The question was which of 10 crystals of space group R3m that contain tin had a minimum direct gap of 0.81 eV, within 0.10 eV. The minimum direct gap was calculated for one candidate at a time with LAK in VASP 6.6.1. The crystal structures had been relaxed with r2SCAN before these calculations.

For all candidates, the mean atomic mass was known beforehand:

| candidate | mean atomic mass (u) |
|---|---|
| SiGeSn2O8 | 38.84 |
| Si6SnC7 | 26.52 |
| YVNi2Sn2 | 82.44 |
| Si7SnC8 | 25.71 |
| ZrTiSn2O6 | 47.25 |
| HfSiSn2O8 | 47.67 |
| YTaNi2Sn2 | 104.11 |
| Si3Ge4Sn | 61.69 |
| WSiSn2O8 | 48.11 |
| YNbNi2Sn2 | 89.44 |

Earlier results for crystals of space group R3m that contain tin showed that those with a higher mean atomic mass mostly had a smaller minimum direct gap, and this guided the choice of candidates.

Si6SnC7 was calculated first. Its minimum direct gap was 3.11 eV. Since the value exceeded the target, the next candidate was YVNi2Sn2, with a higher mean atomic mass of 82.44 u. Its result was 0.87 eV. As this crystal met the target of 0.81 eV, it was taken as the result of the search.